We want to find the thickness of a film with (110) faces at which Mo (bcc) has a density of states near the Fermi level of 0.961 states/eV per atom, give or take 0.010 states/eV per atom. The runs use PBEsol in Quantum ESPRESSO 7.5. Structure relaxation was done in an earlier step, using r2SCAN. The set of settings that can be run is fixed to 4.5, 6.7, 8.9 and 11.1 Å.

Our first setting is 4.5 Å, which gives 1.056 states/eV per atom. With the first run at the end of the range already too high, every remaining candidate lies on one side. The workflow picks 8.9 Å and obtains 0.956 states/eV per atom. The result falls within the tolerance, which completes the search.